For KNaNb2O6 (R3m), we search for the shear strain between [0001] and [1-100] that gives an effective electron mass of 0.936 mₑ within 0.010 mₑ. The calculations use PBE in VASP. Only the settings 0, +1.2, +2.4 and +3.6 % are open to calculation.

The first run, at +3.6 %, gives 0.641 mₑ.

A first result below the target at the outermost setting leaves only one direction open. The search therefore turns to +1.2 % and finds 0.781 mₑ.

This moves toward the target without reaching it, so the next run lies further on, at 0 %. It gives 0.937 mₑ.

This is close enough to the target of 0.936 mₑ, which ends the search after three runs.